### Adjusting the thickness of a film with (100) faces to obtain a chosen electron affinity for LiCuO2 (C2/m)

The question addressed by these PBEsol calculations in Quantum ESPRESSO is at which thickness of a film with (100) faces the electron affinity of LiCuO2 (C2/m) equals 5.695 eV, within a tolerance of 0.008 eV. Only the settings 5, 7.5, 10 and 12.5 Å were available for the runs.

A first calculation at 7.5 Å returns 5.619 eV.

To learn which way the value moves, a second run is made at 5 Å, since the result so far is too low. This run gives 5.540 eV.

Turning back past the earlier setting, the next run at 12.5 Å yields 5.696 eV, as the previous step moved away from the target.

This is within the tolerance of the target, so the search ends here.